# The biaxial strain in its plane at which GeBi2Te4 (single layer) reaches a given band gap

The question here is what biaxial strain in its plane brings the band gap of GeBi2Te4 (single layer) to 0.25 eV, within 0.02 eV. Runs with PBEsol in GPAW are used to find it. Within this data set, results can only be looked up at -1, 0, +1 and +2 %.

At 0 %, the first calculation gives 0.41 eV.

This is too high. With one run it is not yet clear which way to go, so a second run is made at -1 %. It gives 0.49 eV.

Following a straight line through the two most recent runs, the target would be met at roughly +2.0 %. At +2 %, the nearest setting, the result is 0.20 eV.

The target lies between the results at 0 % and +2 %, so the next run is at +1 %, between the two. It gives 0.31 eV.

The search stops here without a setting that fits. The neighbouring settings +1 % and +2 % give results on both sides of 0.25 eV, but both are outside the tolerance. The closer of the two is +2 %, with 0.20 eV. A straight line between them suggests about +1.5 % as the point where the target would be met.